The question is at which biaxial strain in the (001) plane the minimum direct gap of Cs2IBrO6 (Cm) reaches 3.059 eV, within 0.010 eV. I answered it with calculations using PBE in ABINIT. Structures came from an earlier relaxation with PBEsol. Settings other than -3, -2, -1 and 0 % could not be run, so only those values are covered.

A first run at 0 % yields 3.111 eV.

With the first run at the end of the range already too high, the search could only move one way. Running -1 % gave 3.055 eV. That is within tolerance of the target, so the search stops here.